Goal: among 10 crystals of space group Fm-3m, find one with a volume per atom of 24.36 Å³, within 1.00 Å³. Volume per atom is calculated one candidate at a time with PBEsol in VASP.

Known mean atomic mass for each candidate:

| candidate | mean atomic mass (u) |
|---|---|
| NaMoH6 | 15.6 |
| Cs2AgSbCl6 | 70.8 |
| K2TaNbO6 | 44.8 |
| Sr3Mg | 71.8 |
| HgPbBr6 | 110.9 |
| CaPtCl6 | 56.0 |
| Cs3Bi | 151.9 |
| CsRb2MoF6 | 51.4 |
| Cs3SbF6 | 63.4 |
| Cs3ScCl6 | 65.6 |

The choice follows a trend seen before in crystals of space group Fm-3m. A higher mean atomic mass there mostly means a larger volume per atom.

CsRb2MoF6 is run first and gives 21.69 Å³. This lies below the target. A crystal with a higher mean atomic mass is tried next: Cs3SbF6, at 63.4 u. The result is 24.31 Å³. Match found after two runs: this is the crystal that was sought.